Among 9 crystals that contain aluminium, we look for one whose refractive index equals 2.183, within 0.010, calculating one candidate after another with LDA in VASP.

From earlier calculations, the minimum direct gap of every candidate is already known:

\begin{tabular}{lr}
\hline
candidate & minimum direct gap (eV) \\
\hline
ScAlO3 (R3c) & 4.8 \\
Sc2AlInN4 (P2/m) & 1.4 \\
YAlO3 (R-3c) & 5.1 \\
LaAlO3 (R-3c) & 3.9 \\
Al3InO6 (R3) & 3.9 \\
AlBN2 (P-4m2) & 3.0 \\
NaAlO2 (R-3m) & 5.3 \\
ScAlO3 (R-3c) & 4.0 \\
AlIn3O6 (R3) & 2.0 \\
\hline
\end{tabular}

Earlier results for crystals that contain aluminium show that those with a larger minimum direct gap mostly have a lower refractive index. This guides the choice of the next candidate. For the first candidate, YAlO3, the calculation yields a refractive index of 2.063. Since the value is too low, the next choice is ScAlO3 (R3c), with a smaller minimum direct gap of 4.8 eV. The calculation returns 2.055. For ScAlO3 (R3c), the rule of thumb fails: the result moves away from the target. The minimum direct gap is therefore only a rough guide, and we keep searching. To bring the result up toward the target, we choose a smaller minimum direct gap: ScAlO3 (R-3c) with 4.0 eV, giving 2.148. Too low, so we turn to LaAlO3, whose minimum direct gap of 3.9 eV is smaller. It gives 2.177. This crystal is the one the search looks for, so the search ends here.